Finding the strain along [010] under uniaxial stress that gives SnSeS (Cc) a chosen minimum direct gap

At which strain along [010] under uniaxial stress does SnSeS (Cc) reach a minimum direct gap of 1.923 eV, within 0.004 eV? We answer this with r2SCAN calculations in GPAW 26.7.0. Runs can only be done at -1.6, -0.8, 0, +0.8 and +1.6 %.

A first run at 0 % returns 1.947 eV. The value is above the target. With only one point, the direction is unclear, so we try +0.8 % and get 1.967 eV. The linear estimate from the last two runs is about −0.96 %. At −0.8 %, the nearest setting available, the result is 1.926 eV. Since this falls within the tolerance, no further run is needed.